I looked for the biaxial strain in its plane that brings the band gap of PbO (single layer) to 2.53 eV, within 0.01 eV, using LDA in FLEUR MaX-R8.1. Before these calculations, the structures had been relaxed with PBE, which is another method. Keep in mind that runs are only possible at -0.5, 0, +0.5 and +1 %, so the answer has to be one of those settings.

The first run, at 0 %, gives 2.46 eV. That's too low, and from one run there's no telling which way to go, so the second run is at +1 %. It gives 2.33 eV. A straight-line fit to the last two runs points to about −0.54 %. The nearest setting is −0.5 %, with a result of 2.53 eV. That sits within the tolerance of the target, so no further runs are needed. Total: three runs.